# Finding a crystal with a chosen defect formation energy among oxygen interstitials

Which of 10 oxygen interstitials has a defect formation energy of 1.525 eV, within 0.100 eV? To answer this, candidates are calculated one after another with PBEsol in Quantum ESPRESSO. The maximum shift of a host atom of each candidate is known from earlier calculations and is listed in the table below.

\begin{tabular}{lrrr}
\hline
candidate & crystal structure & defect & max. shift of a host atom (Å) \\
\hline
Pd & fcc & O interstitial, cell of 28 atoms & 0.117 \\
Ge3N4 & P6\_3/m & O interstitial, cell of 29 atoms & 0.434 \\
GeO2 & Pbcn & O interstitial, cell of 25 atoms & 0.476 \\
La2SO2 & P-3m1 & O interstitial, cell of 31 atoms & 0.397 \\
HfTiO4 & P2\_1 & O interstitial, cell of 25 atoms & 0.603 \\
GeSiC2 & P6\_3mc & O interstitial, cell of 33 atoms & 0.395 \\
ZrTa4C5 & I4/m & O interstitial, cell of 31 atoms & 0.540 \\
HfSi & Pnma & O interstitial, cell of 33 atoms & 0.152 \\
SiGeO4 & C222\_1 & O interstitial, cell of 25 atoms & 0.880 \\
InP & zinc blende & O interstitial, cell of 33 atoms & 0.526 \\
\hline
\end{tabular}

The choice was guided by earlier results for oxygen interstitials, among which those with a larger maximum shift of a host atom mostly also have a higher defect formation energy.

1. We start with the O interstitial in SiGeO4, which gives a defect formation energy of 1.758 eV.
2. This is too high, so a crystal with a smaller maximum shift of a host atom is next: the O interstitial in HfTiO4, whose maximum shift of a host atom is 0.603 Å. It gives 1.714 eV.
3. The result is above the target, so we choose a crystal with a smaller maximum shift of a host atom, namely the O interstitial in InP (0.526 Å). It gives -1.277 eV.
4. A straight line through the last two results puts the target at a maximum shift of a host atom of about 0.598 Å. Of the remaining candidates, the O interstitial in ZrTa4C5 comes nearest (0.540 Å), and it gives 1.605 eV.

This is within the tolerance, and the search ended after four runs with this crystal.